Here we search 12 crystals that contain titanium for a mean nearest-neighbour distance of 2.74 Å, allowing 0.04 Å either way. Every calculation is a MACE-MPA-0 run in MACE, made for one candidate before moving on.

The mean atomic mass of each candidate is already known and is given in the table below.

```
candidate            mean atomic mass (u)
TiSiN2O (Cc)                        23.99
TiSi (P6_3/mmc)                     37.98
NaLiTi4O6 (P-3m1)                   26.45
BaSrHfTiO6 (P4/mmm)                 54.73
Ti3VO8 (C2/m)                       26.88
TiTaGe4 (F222)                      86.56
SrTiO3 (P4/mbm)                     36.70
TiVSi2 (Pmm2)                       38.74
TiSiO4 (I4_1md)                     23.32
TiGa3 (P4/mmm)                      64.26
HfTi3S4O4 (Cmmm)                    42.86
TiAs (P6_3/mmc)                     61.39
```

Previous results for crystals that contain titanium suggest that a higher mean atomic mass generally accompanies a larger mean nearest-neighbour distance. The choice of candidate is guided by this. The search opens with NaLiTi4O6, which gives 2.12 Å. Too low, so a higher mean atomic mass is wanted. We take TiGa3 (64.26 u), which yields 2.82 Å. From a linear estimate, a mean atomic mass of about 59.94 u should hit the target. Of the remaining crystals, TiAs is closest at 61.39 u, and its result is 2.61 Å. The search closes without a result. Both the rule used to choose candidates and the values computed so far point to a mean atomic mass in the interval from 61.39 u to 64.26 u, and no candidate left untested lies in it. Of the crystals examined, TiGa3 came closest, at 2.82 Å.